The task is to find the biaxial strain in its plane at which InSe (single layer) has a maximum zone-centre phonon frequency without LO shift of 213.37 cm⁻¹, to within 0.90 cm⁻¹. Each run uses PET-OMat-S in UPET 0.3.1. Runs can only be done at 0, +1, +2 and +3 %. Nothing in between is available.

We start at 0 % and obtain 216.21 cm⁻¹. With the first run at an extreme setting giving too high a value, there was only one way to go, and +2 % was run next, giving 207.20 cm⁻¹. A straight line through the last two runs reaches the target at about +0.6 %. The nearest available setting is +1 %, which gives 211.73 cm⁻¹. Between the neighbouring settings 0 % and +1 % the result passes 213.37 cm⁻¹, yet neither lands within the tolerance. +1 % is nearer, at 211.73 cm⁻¹. By straight-line interpolation, the target would be reached at about +0.6 %.